The aim of this experiment is to find the strain along [1-100] under uniaxial stress at which InN (wurtzite) has a volume per atom of 16.19 Å³, with a tolerance of 0.01 Å³. The runs use PET-OMat-S in UPET. We can perform runs at -0.75, 0, +0.75 and +1.5 %, but at no other settings.

We begin at 0 %, which yields 16.09 Å³. Because stretching a crystal usually gives it more volume, a result that is too low tells us which side to search next. The protocol takes +0.75 % and obtains 16.14 Å³. Assuming a straight-line dependence through the last two runs, the target would be met at about +1.50 %. At +1.5 %, the nearest available setting, the result is 16.19 Å³. This value satisfies the tolerance, so the protocol stops at this point.